Among 15 crystals of space group P3m1, I looked for one with an effective electron mass of 0.191 mₑ, within 0.010 mₑ, calculating the effective electron mass with LDA in SIESTA 5.4.2 for one candidate at a time. For each candidate, the minimum direct gap has been calculated previously and is given in the following table.

| candidate | minimum direct gap (eV) |
|---|---|
| HgPbSeS | 0.7 |
| Mg2Cd2TeSe3 | 1.0 |
| ScInN2 | 1.7 |
| ZnCdHgTe3 | 0.4 |
| CdPbTe2 | 1.4 |
| Al2GaN3 | 3.3 |
| ZnPbSeS | 1.3 |
| Mg4Te2SeS | 1.7 |
| Pb3TeSeS | 0.4 |
| HfSi3C4 | 0.9 |
| Mg2PI | 1.2 |
| CdPbSeS | 1.6 |
| Sc2AlInN4 | 2.0 |
| AlBSbP | 1.3 |
| Ca2PI | 2.1 |

Earlier results for crystals of space group P3m1 show that those with a larger minimum direct gap mostly have a larger effective electron mass. I used this to guide the choice of candidates.

I began with Pb3TeSeS, whose effective electron mass came out as 0.117 mₑ. To bring the value up, the next crystal needed a larger minimum direct gap. I took HgPbSeS, with 0.7 eV, and the result was 0.134 mₑ. This value is too low. A larger minimum direct gap was called for, so I chose Mg2Cd2TeSe3, at 1.0 eV, which gave 0.110 mₑ. With Mg2Cd2TeSe3 the result moved the wrong way, contrary to expectation from the minimum direct gap. Other factors evidently play a part, and I carried on with the search. To bring the value up, the next crystal needed a larger minimum direct gap. I took CdPbTe2, with 1.4 eV, and the result was 0.286 mₑ. A straight line through the last two results puts the target at a minimum direct gap of about 1.2 eV. Of the candidates left, Mg2PI comes nearest, at 1.2 eV, and it gave 0.186 mₑ. This is the crystal sought. The search took five runs in total.